Target: a density of 7.925 g/cm³ for FeCo2NiB2 (Cm), within 0.010 g/cm³. I vary the biaxial strain in the (001) plane and calculate with PET-OMat-S, using UPET. Runs are possible at -1, 0, +1 and +2 % only.

First run, at 0 %: 8.020 g/cm³. The value so far is too high. Since stretching a crystal usually lowers its density, I moved to +2 %, which gave 7.843 g/cm³. A straight line through the last two runs reaches the target at about +1.1 %. The nearest setting available is +1 %, which gives 7.931 g/cm³. That is within the tolerance, so I stop here.